Band gap among crystals of four elements

The target is a band gap of 2.4 eV, within 0.2 eV, among 10 crystals of four elements. Each candidate is calculated in turn with PBEsol, using Quantum ESPRESSO 7.5. Known values of the formation energy from earlier calculations are collected for all candidates here.

```
candidate           formation energy (eV/atom)
MgGa2GeN4 (I-4)                        −0.6316
In2SiGeO7 (Cm)                         −2.0239
Rb2CaZnF6 (P4/mmm)                     −3.0026
SrCaPd4As4 (C2/m)                      −0.7646
Si2Ge4SnPb (Fmm2)                       0.1628
LiP2HO6 (R32)                          −1.6064
YAlIn2N4 (Pmm2)                        −0.5835
YAl4Ga3N8 (Pm)                         −1.0828
NaLaCd4P4 (P2/m)                       −0.4863
LiAlSi2O6 (C2/c)                       −2.8695
```

For crystals of four elements, earlier results show that the band gap is mostly smaller where the formation energy is higher. This rule guides which candidate comes next.

LiP2HO6 comes first. Its band gap is 3.3 eV. With the result too high, YAl4Ga3N8 is chosen for its higher formation energy of −1.0828 eV/atom. It returns 2.3 eV. With this result, the crystal sought has been found, and the search stops after two runs.